Which of 9 crystals of space group R-3m has a minimum direct gap of 3.886 eV, within 0.200 eV? The minimum direct gap is calculated with HSEsol in VASP, one candidate at a time. Geometries were taken from a prior relaxation with PBEsol. Known values of the mean atomic mass for all candidates are given below.

```
candidate  mean atomic mass (u)
KScO2                      29.0
CdPb3S4                   107.8
BaHgTe2                   148.3
ScAgO2                     46.2
Mg3ZnO4                    25.3
MgZnSe2                    61.9
NaScO2                     25.0
NaYbTe2                   112.8
NaYbSe2                    88.5
```

For crystals of space group R-3m, earlier results link the mean atomic mass to the minimum direct gap: where the mean atomic mass is higher, the minimum direct gap is mostly smaller. The choice of candidates follows this.

First, Mg3ZnO4 is calculated: 5.110 eV.

The target lies below this value, so ScAgO2, at a higher mean atomic mass of 46.2 u, is calculated next: 4.018 eV.

This crystal satisfies the target, and no further candidates are needed.